At which thickness of a film with (110) faces does the electron affinity of CdSe (zinc blende) reach 4.358 eV, within 0.020 eV? PBEsol calculations in GPAW answer this. You can run the calculation at 6.5, 8.6, 10.8 and 12.9 Å, but at no other setting.

Starting point: 10.8 Å, giving 4.444 eV.

Since one run cannot tell which way lowers the value, the next run is at 12.9 Å, giving 4.560 eV.

That moved away from the target. We switch to the other side, 6.5 Å, and get 4.152 eV.

With the target bracketed by 6.5 Å and 10.8 Å, the next setting is 8.6 Å, which gives 4.349 eV.

The result is close enough to 4.358 eV, and the search ends here.